**Searching crystals that contain magnesium for a given shear modulus**

Of 15 crystals that contain magnesium, one is sought whose shear modulus is 15.6 GPa, within 3.0 GPa. Runs use PBEsol in VASP, one candidate after another.

The table lists the volume per atom for each candidate, taken from earlier calculations.

```
candidate    structure  volume per atom (Å³)
MgHfO3             R32                11.348
Ca3MgS4          Pm-3m                21.306
MgHgS2          P4/mmm                19.203
CaMgS2          P4/mmm                20.107
Na4Mg2Se3S        Fmm2                26.896
CaMg2SbAs        P-3m1                25.374
MgCu3O4         P4/mmm                 9.185
MgSiN2           I-42d                10.611
MgBe3Se4         P-43m                19.102
MgNi3B           Pm-3m                11.158
Mg3HgTe2S2        P3m1                27.972
Mg2SnSe3          Immm                22.614
MgZnSe2         P6_3mc                24.264
Mg6Te5Se          P31m                32.065
Cs2Mg2I3Br3      P-6m2                36.691
```

Earlier results suggest a rule for crystals that contain magnesium. Those with a larger volume per atom mostly show a lower shear modulus, and the next candidate is picked accordingly.

The first candidate is MgHfO3, with a shear modulus of 77.7 GPa.

Too high. The next candidate should have a larger volume per atom, so Mg3HgTe2S2 (27.972 Å³) is tried. It gives 13.8 GPa.

This crystal is the one sought. The search is complete after two runs.